The task is to find the biaxial strain in the (001) plane that brings the minimum direct gap of ZnS (zinc blende) to 2.084 eV. A deviation of up to 0.009 eV is accepted. We use PBE in FLEUR. A separate relaxation with PBEsol gave the crystal structures used here. Only the settings -2, -1, 0, +1 and +2 % are available for runs.

The first run, at -1 %, gives 2.249 eV. This is too high. One run does not show which way to go. So a second run is made at 0 %. It gives 2.243 eV. The direction was right, the step too short. A run at +2 % goes further and gives 2.078 eV. The result lies within the tolerance. No further runs are needed.